Here we search for one setting. What biaxial strain in its plane brings the film height of ZrNbTe2S2 (single layer) to 3.828 Å? We accept any result within 0.007 Å. The runs use MACE 0.3.16 with MACE-MPA-0. The available settings are -2.4, -1.2, 0, +1.2 and +2.4 %. No values in between can be computed here.

We start at 0 %. The result is 3.878 Å. We are too high, and one point says nothing about the slope. Next we run at −2.4 %, and get 3.963 Å. Draw a straight line through the last two runs. It reaches the target at about +1.4 %. The nearest available setting is +1.2 %. It gives 3.841 Å. That step helped, but not enough. We take the next one in the same direction, to +2.4 %. It returns 3.805 Å. The search ends without a match. Settings +1.2 % and +2.4 % are neighbours, and the target of 3.828 Å falls between their results. Neither result is close enough. The nearer one is +1.2 %, at 3.841 Å. Drawing a straight line between them, we would expect the target at about +1.6 %.